At which biaxial strain in the (001) plane does the basal-plane lattice thermal conductivity at 300 K of Ca2ZnN2 (I4/mmm) reach 8.4 W/(m K), within 0.2 W/(m K)? We answer this with PBEsol calculations in VASP 6.6.1. Only the settings -0.8, 0, +0.8 and +1.6 % are available for runs.

The first run, at +1.6 %, gives 7.2 W/(m K). The first result, taken at an end of the range, was too low. That leaves settings on one side only, so we go on with 0 %, which yields 9.9 W/(m K). Draw a straight line through the last two results: it hits the target near +0.89 %. The nearest setting we can use is +0.8 %, and it gives 8.4 W/(m K). This meets the target within the tolerance, and the search ends.